# Selection of a candidate from crystals of space group I-4 on the basis of elastic constant C12

The aim of this search is to identify, among 8 crystals of space group I-4, one whose elastic constant C12 equals 47.0 GPa to within 2.0 GPa. Each candidate was calculated individually with VASP at the LDA level. The formation energy of each candidate, as known from earlier calculations, is listed in the table below.

| candidate | formation energy (eV/atom) |
|---|---|
| In4Sb2AsP | −0.1346 |
| YInAg2S4 | −0.8520 |
| TiSnS4 | −0.7406 |
| Mg2SiSnN4 | −1.0487 |
| Al4Sb2AsP | −0.3140 |
| YInAg2Se4 | −0.6539 |
| InPS4 | −0.4645 |
| BiPS4 | −0.3110 |

Among crystals of space group I-4, a higher formation energy has in earlier results mostly gone with a lower elastic constant C12. The selection of candidates was guided accordingly.

The first candidate is YInAg2S4, for which the elastic constant C12 comes out at 61.5 GPa. As the result exceeds the target, we turned to YInAg2Se4, whose formation energy is higher (−0.6539 eV/atom). The calculated value is 53.7 GPa. From the last two results, a linear estimate gives a formation energy of approximately −0.4837 eV/atom. Among the candidates not yet calculated, InPS4 (−0.4645 eV/atom) is nearest, and its value is 10.4 GPa. The search ended without success. Judging from the values already computed and from the rule by which candidates were chosen, a suitable crystal would have its formation energy in the range −0.6539 eV/atom to −0.4645 eV/atom. No remaining candidate meets this condition. Of those calculated, YInAg2Se4 came closest, at 53.7 GPa.